This protocol describes a search through 14 crystals that contain gallium for a shear modulus of 106.4 GPa, within 3.0 GPa. The candidates are calculated one by one with UPET at the PET-OMAD-S level.

The following table gives, for each candidate, the mean nearest-neighbour distance as found in earlier calculations.

```
candidate	structure	mean nearest-neighbour distance (Å)
GaAlAs2	P4/mmm	2.6362
GaAlSb2	Pmc2_1	2.6469
GaIn4Sb3P2	Cm	2.5603
Ga2Tl2Te3Se	Cmcm	2.7478
Ga4Sb3As	P-43m	2.5511
Al4Ga3As2P5	R3m	2.3777
Ga3In2Sb5	R3m	2.6911
Ga2In2Sb3P	P-42m	2.5731
GaIn4P5	Imm2	2.4706
GaAlN2	Cm	1.9059
Al5Ga2	C2/m	2.8282
YAl2Ga3N6	Cm	1.9270
Al2GaInSb2As2	Pm	2.5350
LaSc6GaN8	C2/m	2.1494
```

Among crystals that contain gallium, a larger mean nearest-neighbour distance mostly goes with a lower shear modulus, as earlier results show. We use this to choose which candidate to calculate.

We begin with YAl2Ga3N6. Result: 69.1 GPa.

We are below the target and go to a smaller mean nearest-neighbour distance: the calculation for GaAlN2, with a mean nearest-neighbour distance of 1.9059 Å, yields 106.8 GPa.

The search is complete: this is the crystal we were after, found after two runs.